Here the task is to find, among 14 crystals that contain lead, a crystal with a maximum zone-centre phonon frequency without LO shift of 238 cm⁻¹, within 30 cm⁻¹. The maximum zone-centre phonon frequency without LO shift is calculated in MACE with MACE-MPA-0, candidate by candidate.

The table below lists the bulk modulus of each candidate, taken from calculations made earlier.

```
candidate             structure  bulk modulus (GPa)
Ta2AlRuPb4O12            I4/mmm               169.6
CaPbO2                    P-6m2                96.2
Sc2PbB2O7                   R32                71.2
HfPbO3         cubic perovskite               172.4
Ba2TaPbO6                P4/mmm               113.6
Ga4SiPb                     R3m                40.5
GePb4C3                    Amm2                66.9
CaAl2PbO6                P4/mmm               129.5
Si4GePbN8                    Pm               141.5
CaRu2PbO6                P4/mmm               170.4
Sc2CoPb                  P4/mmm                73.8
PtRhPb4                    Cmme                71.9
SrAl2PbO6                P4/mmm               128.9
GePb4                      R-3m                29.3
```

Among crystals that contain lead, a higher bulk modulus has mostly gone together with a higher maximum zone-centre phonon frequency without LO shift in earlier results, and the choice of candidates follows this trend.

For CaPbO2, the first candidate, the calculated maximum zone-centre phonon frequency without LO shift is 412 cm⁻¹. Since the value is too high, Sc2PbB2O7 is chosen next for its lower bulk modulus of 71.2 GPa. It yields 1161 cm⁻¹. The rule of thumb fails for Sc2PbB2O7, whose result lies further from the target. Other things besides the bulk modulus matter, and the search continues. Since the value is too high, GePb4 is chosen next for its lower bulk modulus of 29.3 GPa. It yields 157 cm⁻¹. A straight line through the last two results suggests a bulk modulus near 32.7 GPa. Ga4SiPb, at 40.5 GPa, is the nearest remaining candidate and yields 213 cm⁻¹. The search ends with Ga4SiPb, whose value of 213 cm⁻¹ lies within the tolerance, after four runs.